**Films that contain oxygen with a desired ionisation energy**

Which of 13 films that contain oxygen has an ionisation energy of 3.667 eV, within 0.200 eV? We calculate the ionisation energy one candidate at a time with LDA in VASP 6.6.1.

From earlier calculations, the candidates have the following mean nearest-neighbour distances:

```
candidate         crystal structure                   film  mean nearest-neighbour distance (Å)
GaPO4(110)                   C222_1                  9.7 Å                                 1.59
ZnSnO3(001)                    C2/m                 11.6 Å                                 1.93
SrO(110)                  rock salt                  5.4 Å                                 2.46
ZrHfO4(110)                  I4_1/a                  5.3 Å                                 2.05
ScAlCu2O4(11-20)              P-3m1                  6.0 Å                                 1.82
KLiNb2O6(0001)                    –  9 Å, K at the surface                                 1.96
Au4S3O3(100)                     C2                 17.1 Å                                 2.09
ZrTiO4(100)                   I-4m2                  7.7 Å                                 1.90
SnO2(100)                  I4_1/amd                  6.0 Å                                 2.00
Mg4ZnO5(001)                   Immm                 14.8 Å                                 2.04
YClO(101)                    P4/nmm                 13.2 Å                                 2.39
Li2NbBiO6(11-20)                R-3                 10.3 Å                                 1.93
SiO2(110)                    rutile                  5.9 Å                                 1.69
```

Among films that contain oxygen, a larger mean nearest-neighbour distance has mostly gone with a lower ionisation energy in earlier results, and this guides the search. We start with ScAlCu2O4(11-20), whose ionisation energy comes out as 4.692 eV. The value is too high. KLiNb2O6(0001), with a larger mean nearest-neighbour distance (1.96 Å), gives 3.702 eV. This is the crystal sought, found after two runs.